Runs with EAM in LAMMPS 22 Jul 2025 are used to find the shear strain between [1-100] and [0001] at which the mean nearest-neighbour distance of Ru (hcp) equals 2.6228 Å within 0.0020 Å. Calculations are available only at the following settings: 0, +1.12, +2.25 and +3.38 %.

The search begins at 0 %, with a result of 2.6522 Å. Starting at an extreme setting gave a value above the target. The remaining candidates therefore all lie on one side, and +1.12 % is tried next. The result is 2.6380 Å.

From the last two runs, a linear estimate gives about +2.3 %. The closest available setting, +2.25 %, yields 2.6228 Å. The result is close enough to the target of 2.6228 Å, and the search stops here.